The 12 crystals that contain aluminium are searched for a shear modulus of 44 GPa, within 2 GPa, by calculating one candidate at a time with PET-OMAD-S in UPET. For each candidate, the formation energy from earlier calculations is as follows.

```json
[
  {"candidate": "Al3Ru4Si (Im-3m)", "formation energy (eV/atom)": -0.69},
  {"candidate": "Al5GaAsP5 (Pmm2)", "formation energy (eV/atom)": -0.51},
  {"candidate": "AlGa3B2P6 (Cm)", "formation energy (eV/atom)": -0.28},
  {"candidate": "AlGa3Bi2As2 (Cmm2)", "formation energy (eV/atom)": -0.08},
  {"candidate": "Y2AlInN4 (P2/m)", "formation energy (eV/atom)": -1.11},
  {"candidate": "Al2AsP (P2_1/m)", "formation energy (eV/atom)": -0.23},
  {"candidate": "AlBSb2 (R3m)", "formation energy (eV/atom)": 0.31},
  {"candidate": "LaAlSi (I4_1md)", "formation energy (eV/atom)": -0.57},
  {"candidate": "LaAl2 (cubic Laves)", "formation energy (eV/atom)": -0.45},
  {"candidate": "LuAlSn (Imma)", "formation energy (eV/atom)": -0.40},
  {"candidate": "NaAlSi (P4/nmm)", "formation energy (eV/atom)": -0.09},
  {"candidate": "Zr2Al3In3 (P-4m2)", "formation energy (eV/atom)": -0.33}
]
```

Earlier results for crystals that contain aluminium show that a higher formation energy mostly goes with a lower shear modulus. This guides the choice among the candidates.

The first candidate is AlBSb2, with a shear modulus of 36 GPa. Too low. Next is AlGa3Bi2As2, whose formation energy is lower at -0.08 eV/atom, giving 25 GPa. AlGa3Bi2As2 moved the result away from the target, so the formation energy is not the only factor. The search continues. To bring the value up, Zr2Al3In3 with a lower formation energy (-0.33 eV/atom) is calculated next: 38 GPa. The last two results, joined by a straight line, reach the target at a formation energy of about -0.45 eV/atom. Of the remaining crystals, LaAl2 with -0.45 eV/atom is closest. It gives 32 GPa. The result for LaAl2 moved away from the target, against the rule of thumb, so formation energy is not all that counts. The search goes on. To bring the value up, LaAlSi with a lower formation energy (-0.57 eV/atom) is calculated next: 44 GPa. With the result inside the tolerance of the target, this crystal is the one sought. The search took five runs.